Calculations with HSE06@PBE in GPAW are used to identify which of 8 films with (010) faces has an ionisation energy of 5.63 eV, within 0.09 eV. The candidates are treated one at a time. Prior to these calculations, all structures were relaxed with r2SCAN. The table below gives, for each candidate, the band gap from earlier calculations.

<table>
<tr><th>candidate</th><th>crystal structure</th><th>film</th><th>band gap (eV)</th></tr>
<tr><td>Cd3SeS2(010)</td><td>Imm2</td><td>6.3 Å</td><td>2.3</td></tr>
<tr><td>PbF2(010)</td><td>Pnma</td><td>9.6 Å</td><td>5.5</td></tr>
<tr><td>BaSnS2(010)</td><td>P2_1/c</td><td>6.2 Å</td><td>2.8</td></tr>
<tr><td>In4AsP3(010)</td><td>Cm</td><td>8.4 Å</td><td>2.0</td></tr>
<tr><td>Y2Si2O7(010)</td><td>P2_1/c</td><td>16.2 Å</td><td>5.9</td></tr>
<tr><td>GaAlSb2(010)</td><td>Pmc2_1</td><td>7.5 Å</td><td>1.3</td></tr>
<tr><td>PbSnS2(010)</td><td>Amm2</td><td>8.2 Å</td><td>1.7</td></tr>
<tr><td>LiInSe2(010)</td><td>Pna2_1</td><td>4.2 Å</td><td>3.2</td></tr>
</table>

In earlier results for films with (010) faces, the band gap and the ionisation energy mostly rise together: a larger band gap goes with a higher ionisation energy. This is used to select candidates.

1. The first crystal calculated is LiInSe2(010), with the result 6.80 eV.
2. With the value too high, GaAlSb2(010) is chosen next for its smaller band gap of 1.3 eV. Its result is 5.00 eV.
3. A straight line through the last two results puts the target at a band gap of about 2.0 eV. Of the remaining candidates, In4AsP3(010) comes nearest (2.0 eV), and it gives 5.67 eV.

The result matches the target of 5.63 eV, so this is the crystal that was looked for.